**Finding the biaxial strain in the (0001) plane that gives GeBiSbSe4 (R3m) a target volume per atom**

Runs with LDA in CP2K are to find the biaxial strain in the (0001) plane at which the volume per atom of GeBiSbSe4 (R3m) is 23.867 Å³, within 0.010 Å³. Only -0.75, 0, +0.75 and +1.5 % are available as settings.

The first setting, -0.75 %, gives 23.701 Å³. So far the value is too low. It is known that stretching a crystal usually gives it more volume, so the next run uses 0 % and gives 23.791 Å³. By a linear estimate the target lies at about +0.63 %. Next run at +0.75 %, the nearest setting: 23.869 Å³. This lies within tolerance. No further runs are needed.